# Search among crystals that contain platinum for a crystal with a given bulk modulus

We search 14 crystals that contain platinum for a bulk modulus of 26.7 GPa, within 5.0 GPa, with one MACE-MPA-0 calculation in MACE 0.3.16 per candidate.

From earlier calculations, the candidates have the following formation energies.

| candidate | structure | formation energy (eV/atom) |
|---|---|---|
| Cu4Pt | Immm | -0.0825 |
| Al4CoPt | I422 | -0.5726 |
| Pd2PtRuGe4 | Pm | -0.4254 |
| CoPt3SiGe3 | Pm | -0.4769 |
| Au8Pt | I4/mmm | 0.0130 |
| CuPt3 | Cu3Au type | -0.1036 |
| Fe7NiPt8 | Cmmm | -0.2240 |
| Sr3CaPtO6 | R-3c | -2.4610 |
| Fe9Ni2Pt | P4/mmm | -0.0059 |
| PtRu5 | P-3m1 | 0.0879 |
| Al3CuPt4 | P3m1 | -0.5964 |
| PdPtIr2Si4 | Pm | -0.6773 |
| ZrPtSi2 | Pmn2_1 | -0.6887 |
| K3PtO2 | P4_2/mnm | -1.0885 |

Previous results for crystals that contain platinum link a higher formation energy mostly to a higher bulk modulus, and the choice is based on this.

For the first candidate, Pd2PtRuGe4, the bulk modulus is 132.9 GPa.

Being too high, the result calls for a lower formation energy. K3PtO2, with -1.0885 eV/atom, gives 28.9 GPa.

This is the crystal sought, and the search ends.